# The pressure required for a prescribed density in Ti2TaNbCo8 (R3m)

At which pressure does Ti2TaNbCo8 (R3m) attain a density of 9.49 g/cm³ within 0.01 g/cm³? I address this question with PBE in VASP. Only the settings 0, 2.5, 5 and 7.5 GPa could be computed, so the answer has to be chosen from among them.

At 0 GPa, the first calculation yields 9.39 g/cm³. At this point my result was too low. It is known that pressure raises the density, so the next setting I chose was 5 GPa, and it yielded 9.59 g/cm³. A straight line through the last two runs reaches the target at about 2.5 GPa. The nearest available setting is 2.5 GPa, which gives 9.49 g/cm³. This matches the target of 9.49 g/cm³ within the tolerance, so I stopped the search after three runs.